The goal is a minimum direct gap of 0.97 eV, within 0.10 eV. The candidates are 13 crystals of space group R3m that contain hydrogen. We calculate them one after the other with PBEsol, using VASP 6.6.1.

Here is the mean nearest-neighbour distance for each candidate, taken from earlier calculations.

```
candidate,mean nearest-neighbour distance (Å)
NaHO,1.393
SrAsH,1.954
SrPH,1.860
LuGe3H3O6,1.419
LaH3C3O6,1.291
ScGe3H3O6,1.414
BaAsH,2.001
YGe3H3O6,1.422
YH3C3O6,1.279
BaPH,1.909
InGe3H3O6,1.418
ScH3C3O6,1.266
LiInH2F2,1.915
```

Earlier results for crystals of space group R3m that contain hydrogen show a pattern. Those with a larger mean nearest-neighbour distance mostly have a smaller minimum direct gap. This guides our choice.

Candidate 1 is ScGe3H3O6. We get a minimum direct gap of 2.16 eV.

This is too high. So we pick a crystal with a larger mean nearest-neighbour distance: SrPH, with 1.860 Å. It gives 1.53 eV.

The result is too high. Next comes a crystal with a larger mean nearest-neighbour distance. We take BaAsH (2.001 Å) and get 0.98 eV.

The search ends here, after three runs. This is the crystal we looked for.